The question is at which thickness of a film with (010) faces the work function of Ta2NbN3 (Amm2) reaches 4.10 eV, within 0.01 eV. This is answered by calculations with PBE in CP2K. Structural relaxation was done separately with PBEsol, and the relaxed structures were used as input. Apart from 4.4, 5.9, 7.3 and 8.8 Å, no settings are accessible to the runs.

At 8.8 Å, a value of 4.35 eV is obtained. 5.9 Å was taken next, giving 4.28 eV. This follows because the first run, made at an extreme setting, was too high, so only settings on one side were left. The direction was correct but the step was too short. At 4.4 Å, further along, 4.10 eV is obtained. With this, the tolerance is satisfied and the search was stopped.